Runs with PBEsol in the unnamed code are used to find the biaxial strain in its plane at which the band gap of PbO (single layer) equals 2.25 eV within 0.02 eV. Calculations are available only at the following settings: 0, +0.75, +1.5 and +3 %.

Starting at 0 %, the run gives 2.64 eV.

Starting at an extreme setting gave a value above the target. The remaining candidates therefore all lie on one side, and +0.75 % is tried next. The result is 2.53 eV.

A straight line through the last two runs reaches the target at about +2.66 %. The nearest available setting is +3 %, which gives 2.26 eV.

Here the result meets the tolerance, and the search ends.

The following table summarises each of these runs in the order in which they were made.

| strain (%) | band gap (eV) |
|---|---|
| 0 | 2.64 |
| 0.75 | 2.53 |
| 3 | 2.26 |